**Search over pressure for a target band gap in Ag5Br4F (I4/mmm)**

The search described below seeks the pressure at which Ag5Br4F (I4/mmm) has a band gap of 0.552 eV, within 0.008 eV, with every run done with r2SCAN in VASP 6.6.1. Runs are available at 0, 1.5, 3 and 6 GPa and at no other settings, which means the setting in question can only be one of these.

The first run, at 0 GPa, gives 0.612 eV.

With the first run placed at an extreme setting and its result too high, the remaining choices all lay on one side of it. The search therefore continued with 1.5 GPa, and the result there was 0.552 eV. Since the value is within the tolerance, the search ends at this run, having used two runs in total.